For 13 crystals of space group P4/mmm, the aim was to find one with a quasiparticle mass enhancement of 2.818, within 0.040. The quasiparticle mass enhancement was obtained one candidate at a time, with PBEsol+DMFT in w2dynamics 1.1.5 on the bands of Quantum ESPRESSO 7.5. The calculations were done on structures that had previously been relaxed with r2SCAN. DMFT describes the paramagnet at 600 K. For each candidate the maximum lasting d-shell moment was known beforehand from earlier calculations, as shown in the following table.

| candidate | max. lasting moment of a d shell (μB) |
|---|---|
| Ti2AlW | 0.106 |
| AlNi2Cu | 0.024 |
| TiVN2 | 1.282 |
| TiTaAl6 | 0.127 |
| LuGa5Co | 0.069 |
| NbRh | 0.126 |
| TiAl2Ni | 0.247 |
| TiAlAg2 | 0.629 |
| MgNbPt2 | 0.100 |
| AlNiCu2 | 0.062 |
| MgTiPt2 | 0.285 |
| Ba2TiRuO6 | 0.996 |
| LaYTi2O6 | 0.178 |

For crystals of space group P4/mmm, a larger maximum lasting d-shell moment has been found in earlier results to go mostly with a larger quasiparticle mass enhancement. The choice was guided by this.

First, Ti2AlW was calculated, with a result of 1.096. To bring the result up, Ba2TiRuO6 was taken next, as its maximum lasting d-shell moment of 0.996 μB is larger. It gave 2.121. Too low a result was obtained, and the next candidate, TiVN2, was picked for its larger maximum lasting d-shell moment of 1.282 μB. Its result is 2.818. The target is met by TiVN2, which gave 2.818. The search took three runs.